We searched for the strain along [001] under uniaxial stress that gave HfN (rock salt) a density of 13.84 g/cm³, within 0.02 g/cm³. The calculations used optB86b-vdW in VASP 6.6.1. The answer had to come from runs at 0, +1, +2 and +3 %. Those were the only settings allowed.

First we tried 0 %. That gave 13.88 g/cm³.

Stretching a crystal usually lowers its density. The value so far was too high, so this fixed the side to search. We ran +1 % and obtained 13.78 g/cm³. The search ended without a match. 0 % and +1 % sat next to each other, and the target of 13.84 g/cm³ lay between their results. Both missed the tolerance. 0 % was closer and gave 13.88 g/cm³. Straight-line interpolation placed the target near +0.4 %.